Among 11 crystals of space group P3m1 that contain sulfur, we seek a formation energy of -0.4329 eV/atom, allowing a deviation of 0.0200 eV/atom. Calculations with PET-OMAD-S in UPET 0.3.1 proceed one candidate at a time. Previous calculations provide the volume per atom of all candidates, and the following table summarizes them.

| candidate | volume per atom (Å³) |
|---|---|
| Be5CdTe3S3 | 19.474 |
| ZnCd2S3 | 22.834 |
| Hg4TeSe2S | 29.304 |
| MgZnCd2S4 | 22.762 |
| Mg3Cd3Se2S4 | 24.764 |
| Zn3Be3Se5S | 19.116 |
| Zn7CdTe2S6 | 21.973 |
| Cd4TeSe2S | 28.702 |
| Zn4TeSe2S | 22.921 |
| Mg3Pb3SeS5 | 21.873 |
| Mg3CdSe2S2 | 24.799 |

Earlier results for crystals of space group P3m1 that contain sulfur show that those with a larger volume per atom mostly have a higher formation energy. This guides the choice of candidates. We begin with MgZnCd2S4, which gives -0.8588 eV/atom. Too low a value calls for a larger volume per atom. With 28.702 Å³, Cd4TeSe2S fits, and its calculation yields -0.5124 eV/atom. We are below the target and move to Hg4TeSe2S, whose volume per atom of 29.304 Å³ is larger. This gives -0.1608 eV/atom. After three runs, the search ends without a match. The results so far, together with the rule that guides the search, place the wanted crystal at a volume per atom between 28.702 Å³ and 29.304 Å³, but none of the untried candidates falls in that range. The closest result belongs to Cd4TeSe2S, at -0.5124 eV/atom.